Which pressure puts the minimum direct gap of HfO2 (fluorite) at 5.688 eV, within 0.005 eV? Calculations with HSE06@PBE in GPAW settle it. Geometries come from an earlier relaxation with r2SCAN. Runs are only available at 0, 3, 6 and 9 GPa.

The first run, at 6 GPa, gives 5.662 eV. That is too low, and one run doesn't tell which way to go, so I tried 3 GPa: 5.633 eV.

The last two runs, joined by a straight line, put the target near 8.7 GPa. The closest available, 9 GPa, gives 5.691 eV. That is within the tolerance, so the search stops here.